**Which of the films that contain aluminium has the wanted ionisation energy**

One candidate at a time, PBEsol calculations in SIESTA give the ionisation energy of 10 films that contain aluminium, until one reaches 5.31 eV within 0.06 eV.

Known from earlier work, the band gap of each candidate is shown below.

| candidate | crystal structure | film | band gap (eV) |
|---|---|---|---|
| Al3InAs4(010) | Cm | 8.2 Å | 1.6 |
| Sc3AlN4(010) | C2/m | 6.2 Å | 0.9 |
| AlGa2SbAs2(11-20) | P3m1 | 8.2 Å | 0.8 |
| Al4SbAs2P(11-20) | R3m | 8.1 Å | 0.8 |
| Al2Ga3P5(11-20) | R3m | 7.7 Å | 1.2 |
| AlAsN2O(010) | Cc | 11.6 Å | 2.1 |
| Al2O3(11-20) | R-3 | 4.8 Å | 3.4 |
| MgAlInO4(11-20) | R3m | 6.6 Å | 1.9 |
| Al2GaAs2P(11-20) | P3m1 | 7.9 Å | 1.1 |
| AlIn2P3(010) | Imm2 | 18.2 Å | 1.2 |

Among films that contain aluminium, a larger band gap has mostly gone with a higher ionisation energy in earlier results, and the search uses this.

For Al4SbAs2P(11-20), calculated first, the result is 5.05 eV.

Too low. The next candidate should have a larger band gap, so we take Al2GaAs2P(11-20) (1.1 eV). Its result is 5.24 eV.

To raise the result, we choose Al2Ga3P5(11-20), whose band gap of 1.2 eV is larger. The calculation gives 5.37 eV.

With a value this close to the target of 5.31 eV, this crystal is the answer, found after three runs.